Here 9 crystals of four elements are screened for a density of states near the Fermi level of 0.30 states/eV per atom, with a tolerance of 0.01 states/eV per atom, by calculating one candidate after the other with RPBE in PySCF 2.15.1. Before these calculations, all structures had been relaxed with PBEsol.

The mean atomic mass is already known for every candidate and is listed below.

| candidate | structure | mean atomic mass (u) |
|---|---|---|
| AlIn4Sb4P | P4mm | 100.4 |
| GaInAsN | P3m1 | 68.4 |
| AlGaAsN | P3m1 | 46.4 |
| In2WMoAs2 | C2/m | 109.9 |
| Ga2CuSiN4 | P-6m2 | 35.9 |
| HfNbSn2O6 | P4/mmm | 60.5 |
| PdPtSiGe | P2_1/m | 100.6 |
| AlGaSbN | Pmm2 | 58.1 |
| GaBSbAs | P3m1 | 69.3 |

The choice of candidates is guided by earlier results for crystals of four elements, in which a higher mean atomic mass has mostly gone together with a higher density of states near the Fermi level. For the first candidate, AlGaAsN, the calculated density of states near the Fermi level is 0.14 states/eV per atom. That is too low, so the next candidate should have a mean atomic mass that is higher: GaBSbAs, with 69.3 u. It gives 0.41 states/eV per atom. Following a linear estimate based on the last two results, a mean atomic mass near 60.0 u should hit the target. Among the candidates left, HfNbSn2O6 (60.5 u) is nearest and gives 0.35 states/eV per atom. The last two results, joined by a straight line, suggest a mean atomic mass of about 53.2 u. That makes AlGaSbN the next choice, with 58.1 u, and it returns 0.30 states/eV per atom. This is the one we were after, which ends the search after four runs.